### Search over the biaxial strain in the (0001) plane for a target volume per atom of InBP2 (R3m)

To locate the biaxial strain in the (0001) plane giving a volume per atom of 18.20 Å³ (within 0.05 Å³) for InBP2 (R3m), a series of PBEsol calculations was run in the unnamed plane-wave code. The grid of settings comprised -1.2, 0, +1.2 and +2.4 % only.

A first calculation was made at +2.4 % and gave 18.53 Å³. The value obtained so far was too high. Since stretching a crystal usually gives it more volume, the next run used 0 %, which gave 17.86 Å³.

According to a linear estimate based on the last two runs, the target lay at about +1.2 %. The next run was therefore made at +1.2 %, giving 18.19 Å³. The value was within the tolerance, and the search was complete after three runs.